Finding the right pressure for the density of GaIn3 (Cmmm)

In this part we want to find the pressure at which the density of GaIn3 (Cmmm) reaches 7.547 g/cm³, within 0.030 g/cm³. To answer this we ran calculations with PBEsol in the unnamed code. The runs were limited to 0, 1, 2, 3 and 4 GPa, so no other settings were available to us.

At 0 GPa, the result is 7.265 g/cm³. So far the value is too low. We know that pressure raises the density, so the next step was 2 GPa, which gave 7.547 g/cm³. We stopped here, since this result is within the tolerance. In total the search took two runs.